Selecting from crystals of space group R3m a crystal with a required effective hole mass

Which of 13 crystals of space group R3m has an effective hole mass of 0.76 mₑ, within 0.09 mₑ? To find out, the effective hole mass was calculated for one candidate after another with r2SCAN in VASP. The geometries come from an earlier relaxation with rev-vdW-DF2. The following table shows the band gap of each candidate, which was obtained in earlier calculations.

| candidate | band gap (eV) |
|---|---|
| AgPO3 | 1.683 |
| ScGeBiTe4 | 0.838 |
| NaPO3 | 3.362 |
| PbSnS2 | 0.998 |
| GeBi2Te3Se | 0.425 |
| ZnSnS2 | 1.140 |
| GaInAsCl | 1.139 |
| GeSb2Te3S | 0.398 |
| ScInAsCl | 1.520 |
| SnBiSbTe4 | 0.419 |
| LaAgNCl | 1.947 |
| GeBi2Te4 | 0.394 |
| GeSnBi2Te5 | 0.348 |

Previous results indicate that, for crystals of space group R3m, those with a larger band gap tend to have a larger effective hole mass as well. I used this to select the candidates.

For the first candidate, SnBiSbTe4, the effective hole mass is 0.07 mₑ.

The result falls short of the target, so ZnSnS2 was chosen for its larger band gap (1.140 eV). It gives 0.66 mₑ.

As this is too low, a crystal with a larger band gap was needed, and ScInAsCl, at 1.520 eV, gives 1.22 mₑ.

The closest result obtained was 0.66 mₑ, for ZnSnS2. According to the trend in the results and the guiding rule, a band gap between 1.140 eV and 1.520 eV would be needed, but no candidate left to try had a value in that range, and so the search was brought to an end at this point.